The question is which of 11 crystals of space group R-3m has a band gap of 2.9 eV, within 0.1 eV. The band gap is calculated for one candidate at a time with r2SCAN+D3(BJ) in the unnamed plane-wave code. The table below lists the volume per atom of each candidate, as obtained in earlier calculations.

| candidate | volume per atom (Å³) |
|---|---|
| Mg3Zn2O5 | 9.339 |
| CdCN2 | 13.058 |
| MgGa2Se4 | 23.948 |
| TiSe2 | 22.486 |
| Bi8Se9 | 29.767 |
| Sn6SbAs3 | 31.318 |
| SnSb2O4 | 15.708 |
| GaAlN2 | 8.716 |
| ZrTe2 | 31.224 |
| LuYSe2F2 | 20.304 |
| ScAlN2 | 9.701 |

Earlier results for crystals of space group R-3m show that those with a larger volume per atom mostly have a smaller band gap. This guides the choice of candidates.

The first crystal taken up is Bi8Se9, and its band gap is found to be 0.0 eV. This is below the target, so a crystal with a smaller volume per atom is taken next. The choice is CdCN2, whose volume per atom is 13.058 Å³, and it gives 2.8 eV. This satisfies the tolerance, so the crystal is the one sought. The search required two runs in total.